In this example we search 13 crystals of space group P2_1/m for a longitudinal speed of sound of 3.078 km/s, allowing 0.100 km/s, and we calculate the longitudinal speed of sound of one candidate at a time with PET-MAD-S 1.6 in UPET 0.3.1.

The following table summarises the volume per atom for all candidates, as obtained in earlier calculations.

```
candidate  volume per atom (Å³)
CuAg2Sn                    17.3
PbSeO3                     16.0
TiSnO3                     14.6
In2AsP                     27.3
NbMoTe3                    24.6
SiGeSnN4                   13.0
SrAgBiSe3                  27.6
CdSb2                      28.4
SiSn2N4                    14.5
PtIrSi2                    14.7
Ti2AlCu                    15.2
CaPbF4                     14.3
Ba2ZnAsN                   26.0
```

Since earlier results for crystals of space group P2_1/m mostly pair a larger volume per atom with a lower longitudinal speed of sound, we can use the volume per atom to steer the search among these candidates.

1. We start with SiGeSnN4, whose longitudinal speed of sound comes out as 7.303 km/s.
2. Since the result is too high, CdSb2 comes next. Its volume per atom of 28.4 Å³ is larger. The calculation gives 3.003 km/s.

That falls within the tolerance, so the search ends here with this crystal after two runs.